At what thickness of a hydrogen-capped film with (311) faces does the ionisation energy of Si (diamond) come to 5.28 eV, within 0.02 eV? This is settled by calculations with VASP using LAK. Before these calculations, all structures were relaxed using HSE06. Calculations are available only at 6.6, 9.8, 13.1 and 16.4 Å, so the answer has to be drawn from these settings.

A calculation at 13.1 Å provides the starting value of 5.13 eV. Being too low, the value calls for a second run to find the direction, and at 16.4 Å this yields 5.06 eV. As the previous step moved away from the target, the search turns to the opposite side, at 9.8 Å, where the result is 5.27 eV. The result is therefore close enough to the target, and the search concluded after three runs.